The question is which of 9 crystals of space group P-43m that contain sulfur has a density of 1.3 g/cm³, within 0.1 g/cm³. The density is calculated with SevenNet-l3i5 in SevenNet, one candidate at a time.

The following table lists the candidates with the mean atomic mass of each, taken as known.

```
candidate  mean atomic mass (u)
NbCu3S4                   51.47
Zn4Se3S                   66.31
Mg3CdS4                   39.20
Cu4SO                     50.37
Zn4Te3S                   84.55
Na3AsS4                   34.02
Na3NbS4                   36.26
MnCoS                     48.64
FeCu3S4                   46.84
```

Earlier results for crystals of space group P-43m that contain sulfur point to a tendency for the density to be higher when the mean atomic mass is higher, and the search makes use of this.

The calculation for Mg3CdS4, the first candidate, yields a density of 2.7 g/cm³. The value is too high, which points to a lower mean atomic mass. The next choice, Na3AsS4 at 34.02 u, yields 1.3 g/cm³. With this the result falls inside the tolerance, which identifies the crystal that was looked for.